Which of 11 crystals of three elements has an effective hole mass of 0.210 mₑ, within 0.050 mₑ? To answer this, PW91 calculations in Elk 10.4.9 were run for one candidate at a time. All structures were taken from prior relaxations with PBEsol. The table below records the band gap of each candidate, taken from earlier calculations.

| candidate | band gap (eV) |
|---|---|
| SiSn3C4 (P-43m) | 1.695 |
| Al3As2P (P3m1) | 1.398 |
| LaScO3 (P3m1) | 3.591 |
| PbTiO3 (P4mm) | 1.732 |
| CsRb3H4 (Pm-3m) | 2.469 |
| TiNiGe (half-Heusler) | 0.675 |
| Al2SbAs (P3m1) | 0.326 |
| BaClF (P4/nmm) | 5.387 |
| Cs3RbH4 (Pm-3m) | 1.818 |
| GaAlP2 (P3m1) | 1.508 |
| TiNiSi (half-Heusler) | 0.798 |

Among crystals of three elements, a larger band gap had mostly gone with a larger effective hole mass in earlier results. The search used this as a guide, within crystals of three elements only. First, BaClF was calculated. Its effective hole mass came out as 1.476 mₑ. Too high. A smaller band gap was sought, and Cs3RbH4, at 1.818 eV, gave 0.646 mₑ. Since the value exceeded the target, TiNiGe was chosen for its smaller band gap of 0.675 eV. Its result was 0.878 mₑ. TiNiGe did not follow the rule of thumb: its result moved away from the target. Factors besides the band gap played a part, and further candidates were calculated. Since the value exceeded the target, Al2SbAs was chosen for its smaller band gap of 0.326 eV. Its result was 0.227 mₑ. This was the crystal sought, and the search for 0.210 mₑ ended after four runs.